# A target shear modulus among crystals of space group P-3m1

This part records a search among 13 crystals of space group P-3m1 for a shear modulus of 85 GPa, within 5 GPa. Each candidate was calculated on its own with SevenNet-0 in SevenNet. For reference, this table shows the mean nearest-neighbour distance of each candidate from earlier calculations.

| candidate | mean nearest-neighbour distance (Å) |
|---|---|
| Li2PtC2 | 1.86 |
| AlGaCu2Se4 | 2.37 |
| BaGa3Sn2 | 3.02 |
| NiPdSn2 | 2.65 |
| CoNi2Ge6 | 2.45 |
| TiNb2C3 | 2.22 |
| CrW2MoN4 | 2.14 |
| KLiNb2Se4 | 2.72 |
| VMo2N3 | 2.13 |
| Pb3SeS2 | 3.03 |
| Sc9InSn2B3 | 2.52 |
| TaAl4C4 | 2.03 |
| Hf3Mo3C2N4 | 2.25 |

Among crystals of space group P-3m1, the earlier calculations mostly pair a larger mean nearest-neighbour distance with a lower shear modulus. I applied this rule only to crystals of space group P-3m1 when choosing the next candidate.

1. I calculated TiNb2C3 first. The result was 131 GPa.
2. The result was above the target, so the next run was Sc9InSn2B3, with its larger mean nearest-neighbour distance of 2.52 Å. It gave 14 GPa.
3. A straight line through the last two results puts the target at a mean nearest-neighbour distance of about 2.34 Å. Of the candidates left, AlGaCu2Se4 comes nearest with 2.37 Å, and it gave 18 GPa.
4. That is too low, so I moved to a crystal with a smaller mean nearest-neighbour distance: Hf3Mo3C2N4, at 2.25 Å. It gave 86 GPa.

With this result within the tolerance, the search is over after four runs, and this is the crystal I was after.